The target was an ionisation energy of 5.14 eV, within 0.09 eV, and the candidates were 15 films with (010) faces. I calculated them one at a time with PBEsol in GPAW.

I started from the mean nearest-neighbour distance values that earlier calculations had produced for the candidates:

```
candidate         crystal structure                    film  mean nearest-neighbour distance (Å)
LiC(010)                       Immm                  12.1 Å                                 1.72
Nb2AsP(010)                      Pc                  14.3 Å                                 2.51
AlGa2InS6(010)                   Cm                   3.7 Å                                 2.26
SnS(010)                       Pnma                   4.0 Å                                 2.55
HfTiO4(010)                P2_12_12                   7.6 Å                                 1.91
Zn3SeS2(010)                   Imm2                   5.8 Å                                 2.29
In3SbP2(010)                   Imm2                  19.4 Å                                 2.58
AlGa2In2As5(010)                 Cm                   6.2 Å                                 2.49
HfSiO4(010)                    Cmmm                   9.8 Å                                 1.86
Na2CuF4(010)                 P2_1/c                  13.8 Å                                 2.01
Ge2TeS(010)                      Cm                   4.0 Å                                 2.52
ZrHfSe2O2(010)                    –  7 Å, Se at the surface                                 2.23
ZnCd3Se3S(010)                   Cm                   6.2 Å                                 2.46
V2O5(010)                      Pmmn                  11.5 Å                                 1.69
AlIn2As3(010)                  Imm2                   6.3 Å                                 2.54
```

Among films with (010) faces, earlier results showed mean nearest-neighbour distance and ionisation energy mostly moving in opposite directions: a larger mean nearest-neighbour distance usually meant a lower ionisation energy. This guided the choice.

I started with ZnCd3Se3S(010), which gave 5.88 eV. Too high, so I moved to a larger mean nearest-neighbour distance and tried In3SbP2(010), whose mean nearest-neighbour distance is 2.58 Å. The result was 4.60 eV. From a linear estimate based on the last two results, the target corresponded to a mean nearest-neighbour distance of roughly 2.53 Å. The closest remaining candidate was Ge2TeS(010), at 2.52 Å, which gave 4.84 eV. The last two points, on a straight line, pointed to a mean nearest-neighbour distance of about 2.45 Å. Among the remaining crystals, AlGa2In2As5(010) with 2.49 Å was closest. It gave 5.12 eV. That matched the target of 5.14 eV within the tolerance, which made this crystal the answer.